In this example, the strain along [0001] under uniaxial stress is sought at which the maximum atomic spin moment of V2CN (P-3m1) reaches 0.29 μB, within 0.01 μB. The question is answered by calculations with PBEsol in Quantum ESPRESSO. For this question, the settings at which runs can be carried out are -2, -1, 0, +1 and +2 %, and no others.

The first run is made at +1 %, and a value of 0.18 μB is obtained. This value is too low. From a single run it cannot be told in which direction to go, so a second run is made at -1 %. It gives 0.29 μB. The required accuracy has been reached, and the search is finished with two runs.